Among 9 sulfur vacancies in crystals that contain sulfur, a crystal with a defect formation energy of 4.457 eV, within 0.070 eV, is sought. The candidates are calculated individually with PBE+D3(BJ) in VASP 6.6.1.

Earlier calculations provide the maximum shift of a host atom for every candidate, as given in the following table.

<table>
<tr><th>candidate</th><th>crystal structure</th><th>defect</th><th>max. shift of a host atom (Å)</th></tr>
<tr><td>W4SeS7</td><td>Cm</td><td>S vacancy (site 3 of 7), cell of 23 atoms</td><td>0.051</td></tr>
<tr><td>TiMoTeS3</td><td>P3m1</td><td>S vacancy (site 2 of 3), cell of 23 atoms</td><td>0.768</td></tr>
<tr><td>PtSn3S8</td><td>C2/m</td><td>S vacancy (site 3 of 4), cell of 23 atoms</td><td>1.202</td></tr>
<tr><td>TaNbS4</td><td>P6_3/mmc</td><td>S vacancy (next to 3 Ta), cell of 35 atoms</td><td>0.510</td></tr>
<tr><td>CeZrS2O2</td><td>R3m</td><td>S vacancy (next to 3 Ce), cell of 23 atoms</td><td>0.047</td></tr>
<tr><td>Mo2TeSe2S</td><td>P2_1/m</td><td>S vacancy, cell of 23 atoms</td><td>0.098</td></tr>
<tr><td>WMo3Se4S4</td><td>P3m1</td><td>S vacancy (site 2 of 4), cell of 35 atoms</td><td>0.086</td></tr>
<tr><td>Nb3WSeS7</td><td>P3m1</td><td>S vacancy (site 3 of 7), cell of 35 atoms</td><td>0.446</td></tr>
<tr><td>ZrHfTeS3</td><td>P3m1</td><td>S vacancy (site 1 of 3), cell of 23 atoms</td><td>0.042</td></tr>
</table>

In earlier results for sulfur vacancies in crystals that contain sulfur, the maximum shift of a host atom and the defect formation energy mostly move in opposite directions, so that a larger maximum shift of a host atom tends to accompany a lower defect formation energy. This informs the choice of candidate.

The first candidate is the S vacancy in Nb3WSeS7, with a defect formation energy of 2.789 eV.

The last value being too low, the S vacancy in ZrHfTeS3 follows, with a smaller maximum shift of a host atom of 0.042 Å. It returns 4.465 eV.

This crystal therefore meets the requirement, and the search concludes after two runs.